Find the biaxial strain in the (001) plane that brings the volume per atom of Cu3AuSn4 (Pmma) to 19.60 Å³ within 0.03 Å³. Calculations use PET-MAD-S 1.6 in UPET. Calculations can only be run at the following settings: -2, -1, 0, +1 and +2 %.

Run 1 at 0 %: 19.88 Å³. At present the value is too high. It is known that stretching a crystal usually gives it more volume, so the search moves to -1 %. This gives 19.73 Å³.

Linearly, the target would lie at about -1.9 %. The closest setting available is -2 %. It gives 19.58 Å³. That lies within the tolerance, and the search is complete after three runs.